We looked for a crystal with an ionisation energy of 5.37 eV, within 0.06 eV, among 12 films with (010) faces. Each candidate was calculated in turn with PBEsol in GPAW 26.7.0. Earlier calculations had already given the mean nearest-neighbour distance for every candidate. These values are collected below.

| candidate | crystal structure | film | mean nearest-neighbour distance (Å) |
|---|---|---|---|
| ZnCd3Te4(010) | Cm | 9.0 Å | 2.68 |
| Al4GaAs5(010) | Cm | 6.0 Å | 2.45 |
| ZnGeN2(010) | P2_1/c | 15.9 Å | 1.88 |
| Cd3Se2S(010) | Imm2 | 6.4 Å | 2.53 |
| ZnInAgTe3(010) | Cm | 6.7 Å | 2.64 |
| Zn3HgS4(010) | Cm | 5.8 Å | 2.30 |
| GeSnO4(010) | P2_1/c | 7.4 Å | 1.88 |
| GaIn3Sb2As2(010) | Cm | 11.0 Å | 2.59 |
| Al4AsP3(010) | Cm | 9.8 Å | 2.36 |
| Sn2Pb3S5(010) | C2/m | 8.8 Å | 2.81 |
| Ga3SbAs2(010) | Imm2 | 12.3 Å | 2.49 |
| Ga4SbAs3(010) | Cm | 8.2 Å | 2.46 |

Previous results had indicated that, among films with (010) faces, a larger mean nearest-neighbour distance usually meant a lower ionisation energy, and candidates were chosen with this in view.

1. The first candidate was ZnInAgTe3(010), whose ionisation energy came out at 5.06 eV.
2. The result fell short of the target, and a candidate with a smaller mean nearest-neighbour distance was chosen, Ga3SbAs2(010) at 2.49 Å. This gave 4.60 eV.
3. The result for Ga3SbAs2(010) moved away from the target, against the rule of thumb, so the mean nearest-neighbour distance was not all that counted. The search went on. Since the result was too low, the search moved to Zn3HgS4(010), a crystal with a smaller mean nearest-neighbour distance of 2.30 Å. Its value was 6.07 eV.
4. A straight line through the last two results put the target at a mean nearest-neighbour distance of about 2.39 Å. Of the candidates left, Al4AsP3(010) came nearest, at 2.36 Å, and it gave 5.62 eV.
5. By a linear estimate through the last two results, the target lay at a mean nearest-neighbour distance of about 2.39 Å. Of those not yet calculated, Al4GaAs5(010), at 2.45 Å, came closest. It gave 5.31 eV.

This crystal was therefore the one sought, and the search ended after five runs.